To find which of 11 crystals that contain tin reaches a volume per atom of 27.4 Å³ within 0.6 Å³, the candidates are calculated one after another with VASP 6.6.1 at the PBEsol level. For all candidates the mean atomic mass is available in advance, as the following table shows.

```
candidate,structure,mean atomic mass (u)
SnTe,R3m,123.2
Sn3Se,I4mm,108.8
SnSb,rock salt,120.2
Ge2Sn,P6_3/mmc,88.0
SiGe2Sn,P-4m2,73.0
NaSnF3,cubic perovskite,39.7
SnO,Cmce,67.4
Sr2TiSnO6,P4/mmm,43.8
LuNi4Sn,F-43m,88.1
Ge13Sn3,Cm,81.3
SnSe2,P6/mmm,92.2
```

Earlier results for crystals that contain tin show that those with a higher mean atomic mass mostly have a larger volume per atom, and this trend guided the choice of candidates. The first candidate is SnSb, whose volume per atom comes out as 28.2 Å³. As the result exceeds the target, the search turns to a crystal with a lower mean atomic mass, namely SnSe2 (92.2 u), and obtains 22.8 Å³. The value lies below the target, which points to a candidate whose mean atomic mass is higher. For Sn3Se, with 108.8 u, the result is 24.5 Å³. Taken together, the results obtained so far and the rule that guided the search place the desired crystal at a mean atomic mass between 108.8 u and 120.2 u, yet none of the untried candidates falls within that window. The closest value came from SnSb, at 28.2 Å³.